Adjustment of biaxial strain in the (001) plane for a prescribed density of Sr2TiO4 (I4/mmm)

The biaxial strain in the (001) plane at which the density of Sr2TiO4 (I4/mmm) comes to 5.19 g/cm³, within 0.01 g/cm³, is sought. Calculations were performed with WC in SIESTA 5.4.2. No settings other than -3, -2, -1 and 0 % were considered in the calculations.

The search is started at 0 %, where 5.05 g/cm³ is obtained. The next run used -1 %, which gave 5.12 g/cm³. This setting was chosen on the side indicated by physics, since stretching a crystal usually lowers its density and the preceding value was too low. A straight line through the last two runs reaches the target at about -2.0 %. The nearest available setting is -2 %, which gives 5.19 g/cm³. The target 5.19 g/cm³ is thereby reached within the tolerance, and no further runs were made.